Finding the biaxial strain in the (001) plane that gives ZrHfO4 (Pmmn) a chosen minimum direct gap

The aim is to find the biaxial strain in the (001) plane at which ZrHfO4 (Pmmn) has a minimum direct gap of 4.32 eV, within 0.02 eV. The runs use PBE in CP2K. The possible settings are -1.6, -0.8, 0, +0.8 and +1.6 %. Values between them were not calculated.

The first run is made at 0 %. The result is 4.25 eV. The result is too low. A second run at −0.8 % shows the direction. It gives 4.31 eV. This is within the tolerance, and the search ended.